Among 15 crystals of space group P4/mmm, we look for a Debye temperature of 511 K, within 10 K. The Debye temperature of each candidate is calculated in turn, with PBEsol in the unnamed plane-wave code. From earlier calculations we already know the mean nearest-neighbour distance of every candidate. These values are collected in the following table.

```
candidate  mean nearest-neighbour distance (Å)
Ga2Ru                                   2.5278
Al5CuRuW                                2.6152
Al5RuW2                                 2.6824
TiNbAsC                                 2.3766
NiAgIr2                                 2.6498
NbMo                                    2.7544
PdRu                                    2.6709
Al2CuRu                                 2.5608
ZrTaSi2                                 2.5968
V2AlFe3                                 2.4263
Cs2TaNbO6                               2.2155
NiAu2Sn                                 2.8094
Sr2HfTiO6                               2.1364
PdMoSi2                                 2.5869
Al3Cu                                   2.6373
```

For crystals of space group P4/mmm, earlier results give a useful rule: the mean nearest-neighbour distance and the Debye temperature mostly move in opposite directions, so a larger mean nearest-neighbour distance points to a lower Debye temperature. We let this guide the search.

1. Our first calculation is for Sr2HfTiO6, with a result of 579 K.
2. That is too high, so we turn to a crystal with a larger mean nearest-neighbour distance: Cs2TaNbO6, with 2.2155 Å. It gives 551 K.
3. Fitting a straight line through the last two points, we aim for a mean nearest-neighbour distance of about 2.3285 Å. That leads us to TiNbAsC (2.3766 Å), which gives 550 K.
4. Since we are above the target, we move to a larger mean nearest-neighbour distance. The candidate is V2AlFe3 (2.4263 Å), and it gives 585 K.
5. Here the rule of thumb fails: V2AlFe3 takes us further from the target. The mean nearest-neighbour distance alone does not decide the result, but we continue. To bring the result down, we pick a crystal with a larger mean nearest-neighbour distance, namely Al2CuRu at 2.5608 Å. The calculation gives 510 K.

That is within the tolerance, so this crystal is the one we wanted.